At which share of As replaced by P does the volume per atom of Al5GaAs6 (Pmm2) reach 20.377 Å³, within 0.100 Å³? Runs with LDA in CP2K 2026.2 answer this. Only the settings 0, 16.7, 50, 83.3 and 100 % are available for calculation, and no values in between can be run.

At 0 %, the first calculation gives 22.308 Å³. The opening run, at the extreme setting, gave a value above the target. That leaves settings on a single side, and 50 % came next, with a result of 21.098 Å³. By a straight line through the last two runs, the target lies at about 80 %. Taking the nearest setting, 83.3 %, the result is 20.326 Å³. That result is within the tolerance, and the search stops after three runs.

For reference, the runs described so far are listed below in the order of their execution.

| share replaced (%) | volume per atom (Å³) |
|---|---|
| 0 | 22.308 |
| 50 | 21.098 |
| 83.3 | 20.326 |